The task is to find which of 9 crystals that contain selenium has a shear modulus of 73.3 GPa, within 0.5 GPa. The shear modulus is calculated for one candidate at a time with PET-MAD-S 1.6+D3(BJ) in UPET.

From previous calculations, the following values of the volume per atom are known for the candidates.

| candidate | structure | volume per atom (Å³) |
|---|---|---|
| Bi3SbSe6 | R3m | 28.326 |
| W2TeSe3 | C2/m | 21.931 |
| MgCd4Te3Se2 | R3m | 31.659 |
| Ga6TeSe3S2 | Cm | 24.383 |
| Sb4Te3Se2S | Cm | 29.552 |
| Zn2GeSe2S2 | Fmm2 | 22.358 |
| NaAgSe | P4/nmm | 22.794 |
| HfSiSe | P4/nmm | 18.008 |
| TiSe5 | Cmcm | 24.193 |

For crystals that contain selenium, previous results indicate that the shear modulus is mostly lower when the volume per atom is larger. This is used to order the candidates.

The search began with TiSe5. Its shear modulus came out as 13.8 GPa.

The value lies below the target. The next calculation was for HfSiSe, which has a smaller volume per atom (18.008 Å³), and the result was 73.6 GPa.

This identifies the crystal in question, and no further candidates were examined.